**Worked example: the biaxial strain in the (0001) plane at which In4SbP2N (R3m) reaches a given volume per atom**

At what biaxial strain in the (0001) plane does the volume per atom of In4SbP2N (R3m) reach 25.448 Å³, to within 0.030 Å³? We answer this with calculations using r2SCAN in VASP. Only the settings -0.5, 0, +0.5 and +1 % can be computed. Intermediate values are not available.

The opening run is made at 0 %, and it returns 25.119 Å³.

It is known that stretching a crystal usually gives it more volume. With the present result too low, that points us towards +1 %, and the calculation there gives 25.466 Å³. This lies within the tolerance, so we are finished after two runs.